## Tl2SnAs2S6 (P-3): reaching a target density by varying the biaxial strain in the (0001) plane

For Tl2SnAs2S6 (P-3), we look for the biaxial strain in the (0001) plane that brings the density to 4.995 g/cm³, allowing a tolerance of 0.010 g/cm³. Each run is an r2SCAN calculation in GPAW 26.7.0. We are restricted here to a fixed set of settings, namely -2.4, -1.2, 0, +1.2 and +2.4 %.

We begin at 0 %, which gives 5.077 g/cm³.

The result is too high. Physics helps with the next choice here: stretching a crystal usually lowers its density. Following this, we move to +1.2 %, which gives 4.999 g/cm³. With this, the target of 4.995 g/cm³ is met within the tolerance, and we stop.